This entry determines the biaxial strain in the (0001) plane at which the mean nearest-neighbour distance of ReMo3S8 (P-6m2) reaches 2.405 Å, within 0.001 Å, using PBE+D3(BJ) calculations in the unnamed plane-wave code. Calculations are available only at the following settings: -3, -1.5, 0, +1.5 and +3 %.

Starting at 0 % yields 2.398 Å.

At this point the value is too low. From physics, stretching a crystal usually moves its atoms apart, so +3 % comes next, with a result of 2.413 Å.

A straight line through the last two runs reaches the target at about +1.4 %. The nearest available setting is +1.5 %, which gives 2.405 Å.

Here the result is close enough to 2.405 Å to fall within the tolerance, which ends the search.